Lattice parameter a of Zr2HfPb3Se9 (P3m1) as a function of pressure

Calculations with PBEsol in GPAW are used to find the pressure that gives Zr2HfPb3Se9 (P3m1) a lattice parameter a of 7.192 Å, with a tolerance of 0.020 Å. Runs are available at 0, 1, 2 and 4 GPa and at no intermediate or further settings.

Starting at 0 GPa, the calculated value is 7.314 Å. So far the result is too high. From physics, pressure usually shortens the lattice parameters. Accordingly, 1 GPa was run next, and it gave 7.269 Å. A linear estimate based on the last two runs gives 2.7 GPa. This is rounded to the nearest available setting, 2 GPa, which gives 7.228 Å. Since the value moved toward the target but did not reach it, the next run is at 4 GPa, further in the same direction. It gives 7.147 Å. The search ends without a setting that fits. Between 2 GPa and 4 GPa, two neighbouring settings, the result passes 7.192 Å, yet neither is close enough. The best is 2 GPa at 7.228 Å. Interpolating linearly gives about 2.9 GPa for the target.